For HfB2 (P6/mmm), we search for the pressure that brings the volume per atom to 9.58 Å³, allowing a deviation of 0.02 Å³. All runs use PBEsol in CP2K. Only the following settings are available for runs: 0, 2.5, 5 and 10 GPa.

Starting at 0 GPa, we find 9.76 Å³. At this stage the value is too high. Physics helps with the next step: pressure lowers the volume per atom. We therefore choose 5 GPa, which gives 9.58 Å³. The value falls within the tolerance, so no further runs are needed. In all, the search took two runs.